# Tuning the volume per atom of Zn3CdSeS3 (P3m1) through the biaxial strain in the (0001) plane

We search for the biaxial strain in the (0001) plane that gives Zn3CdSeS3 (P3m1) a volume per atom of 22.52 Å³ within 0.06 Å³. The volume per atom is calculated with PBEsol in Quantum ESPRESSO. Only the settings 0, +1.5, +3 and +4.5 % are available for calculation.

The first run, at 0 %, gives 21.27 Å³.

The search has so far given a value that is too low. We used the fact that stretching a crystal usually gives it more volume to choose the next setting. That setting is +1.5 %. The result is 21.70 Å³.

From a straight line through the last two results, the target lies at about +4.4 %. The next run is at +4.5 % and gives 22.54 Å³.

This result matches the target of 22.52 Å³ within the tolerance. The search ends here, after three runs.